Which of 14 zinc-doped crystals has a substitution energy of 6.069 eV, within 0.200 eV? The substitution energy is calculated for one candidate at a time, with PBE in VASP 6.6.1.

The change in volume per atom of each candidate, known from earlier calculations, is listed in the following table.

| candidate | crystal structure | defect | change in volume (%) |
|---|---|---|---|
| AlNi2SbO6 | R3 | Zn-doped, cell of 40 atoms | 1.1 |
| InBP2 | R3m | Zn-doped, cell of 28 atoms | -3.3 |
| Tl2PdCl4 | P4/mmm | Zn-doped, cell of 28 atoms | 0.1 |
| CrNiAs | P-62m | Zn-doped, cell of 27 atoms | 0.2 |
| Hf4AlInC2 | P-6m2 | Zn-doped, cell of 32 atoms | -0.7 |
| InCoO3 | P6_3/mmc | Zn-doped, cell of 30 atoms | 1.5 |
| Li3PSe4 | I-42m | Zn-doped, cell of 32 atoms | 0.2 |
| LiPt2Sn | P6_3/mmc | Zn-doped, cell of 32 atoms | 0.2 |
| LaYAlGaO6 | R3 | Zn-doped, cell of 40 atoms | 2.0 |
| GaAlP2 | P-4m2 | Zn-doped, cell of 32 atoms | -0.2 |
| NaAu2 | cubic Laves | Zn-doped, cell of 24 atoms | -1.2 |
| MgHgPtSi | P6_3mc | Zn-doped, cell of 32 atoms | -1.1 |
| Ti4AlCdC2 | P-6m2 | Zn-doped, cell of 32 atoms | 0.0 |
| TiAlGa | I-4m2 | Zn-doped, cell of 24 atoms | -0.3 |

Earlier results for zinc-doped crystals show that those with a larger change in volume per atom mostly have a higher substitution energy. This was used to guide the choice of candidates. The first candidate is Zn-doped MgHgPtSi, and its substitution energy comes out as -0.716 eV. A crystal with a larger change in volume per atom is required, as the last value is too low. Zn-doped LaYAlGaO6, whose change in volume per atom is 2.0 %, yields 6.048 eV. The target 6.069 eV is thereby met, so this crystal was taken as the one looked for.